My question here is simple: what biaxial strain in the (001) plane brings the mean nearest-neighbour distance of ZrTa5C6 (P2/m) to 2.2006 Å, give or take 0.0010 Å? To find out, I ran PET-OMAD-S calculations in UPET. I could only run the calculations at -3, -2, -1 and 0 %, so the answer has to come from those settings.

I started at 0 % and got 2.2211 Å. So far the value was too high. It is well established that stretching a crystal usually moves its atoms apart, so the next setting to try was -2 %, and it gave 2.2087 Å. Fitting a straight line to the last two runs points to about -3.3 %. The nearest setting, -3 %, gives 2.2001 Å. This falls within the tolerance, and I stopped there.